Which of 10 crystals that contain tantalum reaches a formation energy of −0.9037 eV/atom within 0.0600 eV/atom? We answer this by calculating each candidate in turn with WC in SIESTA.

The known mean atomic mass of all candidates appears in the table below.

```
candidate  structure  mean atomic mass (u)
TaNbN2         P-3m1                    75
TaWTe3S           Pm                   130
TaSb2           C2/m                   141
TaNb2VN4        Pmm2                    59
TiTaCN        P4/mmm                    64
Ti2Ta3C5        C2/m                    70
TaNbAl6         Cmmm                    54
Sr2TaFeO6     P4/mmm                    51
TaNb3P4           C2                    73
TaCo6Mo       P4/mmm                    79
```

The choice follows a trend in earlier results for crystals that contain tantalum: a higher mean atomic mass usually comes with a higher formation energy. The search starts with TaSb2 and yields −0.1304 eV/atom. Since the value lies above the target, we choose a lower mean atomic mass and calculate TaWTe3S (130 u), which gives −0.3146 eV/atom. The result exceeds the target. We therefore pick TaCo6Mo, whose mean atomic mass is lower at 79 u, and obtain −0.1636 eV/atom. With TaCo6Mo, the value moves away from the target despite the rule of thumb. The mean atomic mass is thus not the only factor, and we go on. Since the value lies above the target, we choose a lower mean atomic mass and calculate Sr2TaFeO6 (51 u), which gives −2.9003 eV/atom. A linear estimate from the last two results suggests a mean atomic mass of about 71 u. Among those left, Ti2Ta3C5 is closest with 70 u. Its result is −0.8986 eV/atom. With this result the search finds its crystal and stops after five runs.